The question addressed here is which of 11 single layers has an electron affinity of 3.76 eV, within 0.10 eV. The electron affinity is calculated with PBEsol+D3 in GPAW for one candidate at a time. The geometries were not relaxed anew here, but taken from an earlier relaxation with PBE+D3(BJ). The table below gives the band gap of the candidates, taken from earlier calculations.

| candidate | band gap (eV) |
|---|---|
| SnS2 | 1.5 |
| AlB3P2N2 | 1.6 |
| Bi2TeSe2 | 1.1 |
| In2PBr | 0.2 |
| Mg2BrCl3 | 5.5 |
| BiI3 | 2.5 |
| Bi2Sb4Te9 | 0.8 |
| GeS2 | 1.4 |
| InBiSe3 | 0.6 |
| SiS2 | 3.2 |
| BaSnF4 | 4.2 |

Previous results for single layers suggest an opposing trend: where the band gap is larger, the electron affinity is mostly smaller, and the search draws on this.

For the first candidate, SiS2, the result is 3.31 eV. With the value too low, the next choice is AlB3P2N2, which has a smaller band gap of 1.6 eV and gives 3.77 eV. The search concludes with AlB3P2N2, which reaches 3.77 eV and so meets the target of 3.76 eV after two runs.